Finding a target band gap among crystals that contain barium

Goal: among 12 crystals that contain barium, find one with a band gap of 3.132 eV within 0.200 eV. Each candidate is calculated in turn with MS2 using VASP 6.6.1. Geometries come from an earlier relaxation with r2SCAN.

For guidance, the known mean atomic mass of each candidate appears in the following table.

| candidate | structure | mean atomic mass (u) |
|---|---|---|
| Ba2SrNb2O8 | R-3m | 52 |
| BaIr2B2 | I4/mmm | 109 |
| Ba2TiTaO6 | P4/mmm | 60 |
| Ba2ZrO4 | I4/mmm | 61 |
| BaRh2As2 | I4/mmm | 99 |
| Ba2SnO4 | I4/mmm | 65 |
| Cs2Ba2Br3Cl3 | Pmm2 | 89 |
| BaZr2SnO6 | Cmcm | 53 |
| BaPd2As2 | P4/mmm | 100 |
| BaPd2Bi2 | P4/mmm | 154 |
| Ba3SrNi4O8 | Imm2 | 54 |
| BaZr2PbO6 | Cmcm | 62 |

Among crystals that contain barium, earlier results show that a higher mean atomic mass mostly goes with a smaller band gap, and the choice follows this.

With BaRh2As2 as the starting point, the result is 0.000 eV. That is too low, so a crystal with a lower mean atomic mass is next: Ba2SrNb2O8, whose mean atomic mass is 52 u. It gives 4.811 eV. Linear estimate: a mean atomic mass near 68 u. The closest remaining candidate is Ba2SnO4 at 65 u, which yields 3.172 eV. With a result matching 3.132 eV, this crystal is the one looked for. It took three runs.